### Finding the pressure that sets the density of LiI (rock salt)

We seek the pressure that brings the density of LiI (rock salt) to 4.33 g/cm³. The tolerance is 0.02 g/cm³. Calculations use PBEsol in VASP. Calculations are available only at 0, 0.5, 1 and 2 GPa.

Run one uses 1 GPa and gives 4.50 g/cm³. The value so far is too high. Since pressure raises the density, the next run uses 0.5 GPa. It gives 4.41 g/cm³. A straight line through the last two runs reaches the target at about 0.06 GPa. The nearest available setting is 0 GPa. It gives 4.32 g/cm³. The target is reached within the tolerance. In total, three runs were made.